The task is to find the strain along [001] under uniaxial stress at which Al3InN4 (Cm) has a band gap of 2.164 eV. A deviation of 0.004 eV is allowed. Each run is a calculation with PBEsol, done in Quantum ESPRESSO. Only the following settings can be computed: -1, -0.5, 0, +0.5 and +1 %.

At 0 %, the first calculation gives 2.185 eV.

We are too high, but one run cannot show the way. The next run is at -0.5 %. It gives 2.206 eV.

A linear estimate from the last two runs gives about +0.50 %. The nearest available setting is +0.5 %. There we get 2.164 eV.

That is within the tolerance, and no further run is needed.